**Finding the strain along [001] under uniaxial stress that gives ZnSe (zinc blende) a target uniaxial stress**

The aim is to find the strain along [001] under uniaxial stress at which ZnSe (zinc blende) has a uniaxial stress of −1.2 GPa (tolerance 0.1 GPa). Calculations were run with Stillinger-Weber in LAMMPS. The available settings are limited to -2, -1, +1 and +2 %.

Starting at −1 %, the value obtained is −0.6 GPa. It is known that more stretching needs more tensile stress. As the value at this point was too high, −2 % was chosen next and returned −1.2 GPa. This is within the tolerance of the target, so the search ends here.